# Finding the biaxial strain in its plane that gives WSe2 (single layer) the wanted mean nearest-neighbour distance

Here's a search for the biaxial strain in its plane at which WSe2 (single layer) has a mean nearest-neighbour distance of 2.504 Å (tolerance 0.001 Å). All runs are Stillinger-Weber, done in LAMMPS. We can only run at -0.5, 0, +0.5 and +1 %, which means the closest match among those is the best we can report.

At +1 %, the first calculation comes out at 2.526 Å. As the value is too high and stretching a crystal usually moves its atoms apart, the search shifts to 0 %. That run gave 2.512 Å. Drawing a straight line through the last two results puts the target at roughly -0.57 %. The closest available setting, -0.5 %, gives 2.504 Å. This one is inside the tolerance, which ends the search.